We have 11 crystals of space group P3m1 and want the one whose Fermi velocity is 4.64 ×10⁵ m/s, give or take 0.10 ×10⁵ m/s. Each candidate is calculated separately with SCAN in VASP.

Earlier calculations give the following mean nearest-neighbour distances for the candidates:

```
candidate	mean nearest-neighbour distance (Å)
ZrWC	2.19
AgRhRu2	2.59
TaNbCN	2.20
NiPtRu2	2.55
TaNbC	2.18
EuSnN2	2.15
ZrWGe	2.61
EuSiN2	1.87
NbVC	2.09
NbVB	2.16
InAg	2.88
```

Among crystals of space group P3m1, a larger mean nearest-neighbour distance has mostly gone together with a higher Fermi velocity in earlier results, and we can use that to pick candidates.

First up is InAg, with a Fermi velocity of 9.87 ×10⁵ m/s.

The result is above the target, so I moved to a crystal with a smaller mean nearest-neighbour distance, namely TaNbCN (2.20 Å). That gives 4.63 ×10⁵ m/s.

So this crystal is the one, found after two runs.